### Screening films with (110) faces for a chosen ionisation energy

The task is to find which of 10 films with (110) faces has an ionisation energy of 7.07 eV, within 0.10 eV. The ionisation energy is calculated one candidate at a time with r2SCAN+D4 in VASP. The crystal structures themselves had been relaxed beforehand with a different method, r2SCAN.

Earlier calculations give the band gap for every candidate, listed here:

\begin{tabular}{lrrr}
\hline
candidate & crystal structure & film & band gap (eV) \\
\hline
LaSO(110) & Cmce & 10.7 Å & 2.21 \\
ZnS(110) & zinc blende & 11.4 Å & 2.93 \\
Li2SiO3(110) & Cmc2\_1 & 9.2 Å & 5.05 \\
MgO(110) & rock salt & 14.9 Å & 2.72 \\
HgCdTe2(110) & Pmc2\_1 & 11.9 Å & 1.09 \\
SiO2(110) & I-42d & 10.6 Å & 4.37 \\
NaHS(110) & P2\_1/m & 8.7 Å & 3.93 \\
RbBr(110) & rock salt & 9.9 Å & 4.48 \\
Ca2AuN(110) & Cmcm & 3.4 Å & 0.75 \\
KCl(110) & CsCl type & 10.6 Å & 5.09 \\
\hline
\end{tabular}

Among films with (110) faces, a larger band gap has mostly gone with a higher ionisation energy in earlier results. I used that to guide the choice. The first candidate is ZnS(110), and its ionisation energy comes out at 6.32 eV. Since the value falls short, the next candidate is NaHS(110), whose band gap of 3.93 eV is larger. The result is 5.27 eV. This time the rule of thumb failed: NaHS(110) ended up further from the target. Clearly there is more to it than the band gap, but the search continues. Since the value falls short, the next candidate is Li2SiO3(110), whose band gap of 5.05 eV is larger. The result is 7.14 eV. That is close enough to 7.07 eV, so the search stops with this crystal.